We seek, among 11 crystals of four elements, one whose Young's modulus is 94 GPa within 4 GPa, calculating the Young's modulus of one candidate at a time with PET-MAD-S 1.6+D3(BJ) in UPET 0.3.1.

Values of mean nearest-neighbour distance from earlier calculations are as follows.

```
candidate	structure	mean nearest-neighbour distance (Å)
GaB5PN5	Cm	1.5173
Hf4PtSe2S8	Cm	2.5103
ZnCd4Te4Se	I-4m2	2.7191
Mg6Te4SeS	C222	2.6360
AlB5PN5	Cm	1.5154
Hf4TeSe6S	Pm	2.6467
Li2LuYF8	I-4	1.9294
Bi3SbTe3Se3	R3m	2.9747
Al3In3As2P4	Cm	2.4275
MgZnHgS3	P3m1	2.4062
LiWBiO6	Imma	2.0018
```

Among crystals of four elements, a larger mean nearest-neighbour distance has mostly gone with a lower Young's modulus in earlier results. The choice of candidate follows this trend.

Starting with Bi3SbTe3Se3, the Young's modulus comes out as 46 GPa. The result falls short of the target. Next: Al3In3As2P4, whose mean nearest-neighbour distance is smaller (2.4275 Å). Result: 92 GPa. The target is 94 GPa, and this crystal meets it. Total: two runs.